**Al2GaInO6 (Cm): setting the in-plane stress by biaxial strain in the (010) plane**

The goal is the biaxial strain in the (010) plane at which Al2GaInO6 (Cm) has an in-plane stress of 4.4 GPa, to within 0.5 GPa. Runs use MACE-MPA-0 in MACE 0.3.16. The calculations can be run at -1.5, -0.75, +0.75 and +1.5 % and at no other settings.

At +0.75 %, the calculation gives 2.3 GPa. The current result is too low, and more stretching needs more tensile stress. The search therefore moves to +1.5 % and obtains 4.5 GPa. The result lies within the tolerance, and the search ends after two runs.